### Screening crystals that contain aluminium for a chosen value of the band gap

Among 14 crystals that contain aluminium, the aim is to find one with a band gap of 3.6 eV, within 0.2 eV, calculating one candidate at a time with PBE in CP2K. All calculations start from structures relaxed earlier with r2SCAN. Already known for all candidates, the mean atomic mass is collected in the table below.

| candidate | structure | mean atomic mass (u) |
|---|---|---|
| Al2PbC2 | P-3m1 | 57.0 |
| MgTiAl2O6 | P4/mmm | 22.2 |
| AlIn2As3 | I-4m2 | 80.2 |
| Y2ScAlO6 | P4/mmm | 34.6 |
| TiAl4Cu | I4/mmm | 36.6 |
| Ti2NbAl9 | C2/m | 36.0 |
| Al2InAs2P | I-4m2 | 58.3 |
| ZrAl2PbO6 | I-42m | 44.8 |
| YAl3O6 | R3 | 26.6 |
| Hf2AlW2C3 | P-3m1 | 98.5 |
| Hf2TaAlO8 | I-4 | 57.7 |
| AlW | P3m1 | 105.4 |
| ScAl2InO6 | R3 | 31.0 |
| Al2SiO5 | C2/c | 20.3 |

For crystals that contain aluminium, earlier results indicate that a higher mean atomic mass usually comes with a smaller band gap. The search uses this as a guide. The first candidate is Ti2NbAl9, with a band gap of 0.0 eV. Too low a result points to a lower mean atomic mass, and Al2SiO5, at 20.3 u, is calculated next, yielding 5.9 eV. Drawing a straight line through the last two results places the target near a mean atomic mass of 26.4 u. The closest remaining candidate is YAl3O6, with 26.6 u, which yields 5.1 eV. The result is too high, so the next candidate should have a higher mean atomic mass: Y2ScAlO6, at 34.6 u, which gives 2.4 eV. Linear estimation from the last two results gives a mean atomic mass of about 31.0 u. Of the remaining crystals, ScAl2InO6, at 31.0 u, lies nearest, and it yields 3.5 eV. With this result inside the tolerance, the search among crystals ends after five runs.